Finding the share of Sb replaced by As that gives Ga2SbP (P-4m2) a chosen lattice parameter c

We want to find the share of Sb replaced by As at which Ga2SbP (P-4m2) has a lattice parameter c of 5.71 Å, give or take 0.01 Å. To do so, we run calculations with PBE in VASP. The calculations can only be carried out at a fixed set of settings, namely 0, 33.3, 66.7 and 100 %.

At 0 %, the starting point, the result is 5.89 Å. The first run already used a setting at one end of the available range, and its result came out too high. That leaves only settings on one side to try, so the next run uses 33.3 %. It gives 5.80 Å. Following a straight line through the latest two runs leads to roughly 67 %. At 66.7 %, the closest setting, the value is 5.71 Å. The target of 5.71 Å has now been reached closely enough, and the search finishes after three runs.